The question is what pressure brings the maximum zone-centre phonon frequency without LO shift of ZrHfSe4 (P-4m2) to 240 cm⁻¹, give or take 1 cm⁻¹. It is settled by PBEsol calculations in GPAW. The available settings are 0, 1, 2 and 3 GPa, and no others.

Starting at 0 GPa, the value comes out at 231 cm⁻¹. Since the first run sat at the edge of the available settings and its value was too low, the remaining settings all lie on one side. Of these, 2 GPa is tried next and gives 237 cm⁻¹. A straight line through the two latest points meets the target at roughly 3.0 GPa. Next is 3 GPa, the nearest available, giving 240 cm⁻¹. This is close enough, and the search ends.